**Searching crystals that contain tellurium for a target longitudinal speed of sound**

This section searches 14 crystals that contain tellurium for one whose longitudinal speed of sound is 5.98 km/s, within 0.08 km/s. Each candidate is calculated in turn with PET-OMAD-S in UPET.

Earlier calculations give the following volume per atom for each of the candidates.

```json
[
  {"candidate": "Be5CdTe3S3", "structure": "P3m1", "volume per atom (Å³)": 19.474},
  {"candidate": "KLiTe", "structure": "P4/nmm", "volume per atom (Å³)": 29.021},
  {"candidate": "HgSn2Pb3Te6", "structure": "C2/m", "volume per atom (Å³)": 31.492},
  {"candidate": "Sr3PbTe4", "structure": "Pm-3m", "volume per atom (Å³)": 35.418},
  {"candidate": "GeBiTe2", "structure": "R-3m", "volume per atom (Å³)": 28.692},
  {"candidate": "Mg2GaAgTe4", "structure": "I-42m", "volume per atom (Å³)": 31.651},
  {"candidate": "ZnHg3Te2Se2", "structure": "Cm", "volume per atom (Å³)": 29.855},
  {"candidate": "ZnBe3Te4", "structure": "P-43m", "volume per atom (Å³)": 23.561},
  {"candidate": "ZnCd2HgTe4", "structure": "P-4m2", "volume per atom (Å³)": 32.710},
  {"candidate": "Zn4TeS3", "structure": "P-43m", "volume per atom (Å³)": 21.257},
  {"candidate": "Zr4TeSeN4", "structure": "C2/m", "volume per atom (Å³)": 15.666},
  {"candidate": "InCuTe2", "structure": "I-42d", "volume per atom (Å³)": 29.747},
  {"candidate": "Zn3Be2Te3Se2", "structure": "R3m", "volume per atom (Å³)": 23.428},
  {"candidate": "Cd3Hg3Te2SeS3", "structure": "P31m", "volume per atom (Å³)": 28.583}
]
```

Since earlier results for crystals that contain tellurium show that those with a larger volume per atom mostly have a lower longitudinal speed of sound, the volume per atom of each candidate offered a guide to where its longitudinal speed of sound would lie.

HgSn2Pb3Te6 is calculated first. Its longitudinal speed of sound is 2.91 km/s. The result is too low. Turning to a smaller volume per atom, the next candidate is Zr4TeSeN4 (15.666 Å³), which gives 6.01 km/s. This matches the target of 5.98 km/s, so the search stops with this crystal.